At which biaxial strain in the (001) plane does the band gap of Hg3Bi2S2Cl8 (C2/m) come to 3.451 eV, within 0.009 eV? We answer this with r2SCAN+D3(BJ) calculations in GPAW. Calculations are available only at -3, -2, -1 and 0 %.

The first run, at -2 %, gives 3.507 eV.
With the value too high and only one point available, the direction is unclear. A second run at -1 % gives 3.469 eV.
We continue in the same direction to 0 %, since the previous step did not go far enough. This gives 3.423 eV.
The target of 3.451 eV lies between the results for -1 % and 0 %, which are neighbouring settings, but neither is within the tolerance. The closer one is -1 %, with 3.469 eV. Linear interpolation between the two reaches the target at about -0.6 %.